Screening of crystals that contain zinc for a target formation energy

The task was to find which of 12 crystals that contain zinc has a formation energy of -1.2013 eV/atom, within 0.0600 eV/atom. The formation energy was calculated for one candidate at a time with PBE in CP2K. The table below gives the known mean atomic mass for every candidate.

| candidate | structure | mean atomic mass (u) |
|---|---|---|
| Zn3SeO2 | Imm2 | 51.2 |
| Mg6ZnS7 | R-3m | 31.1 |
| Zn4Te2SeS | P4/mmm | 78.5 |
| Li2TaZnO4 | P-6m2 | 40.5 |
| Zn6AgAu | R-3m | 87.1 |
| Hf4ZnSi | I422 | 134.6 |
| Zn4Se3S | P-43m | 66.3 |
| Ba4Zn2Bi3Sb | Cm | 142.9 |
| ZnO | wurtzite | 40.7 |
| LuZnTlC2 | P-4m2 | 93.8 |
| ZnSnO3 | P2/c | 46.4 |
| Zn2SnO3 | P3m1 | 49.6 |

Previous results for crystals that contain zinc had shown that a higher mean atomic mass was mostly accompanied by a higher formation energy, and the next pick was based on this.

The first candidate was Zn6AgAu, with a formation energy of -0.0330 eV/atom. To bring the value down, a lower mean atomic mass was needed. Li2TaZnO4, at 40.5 u, was calculated and returned -2.0710 eV/atom. A straight line through the last two results put the target at a mean atomic mass of about 60.4 u. Of the remaining candidates, Zn4Se3S came nearest (66.3 u) and gave -0.7645 eV/atom. The last two results, joined by a straight line, indicated a mean atomic mass of roughly 57.7 u. The next candidate was Zn3SeO2 (51.2 u), giving -1.0842 eV/atom. By linear estimate, the target corresponded to a mean atomic mass of about 45.7 u. ZnSnO3 was the closest remaining match at 46.4 u and gave -1.2472 eV/atom. This crystal matched the requirement, and the search ended after five runs.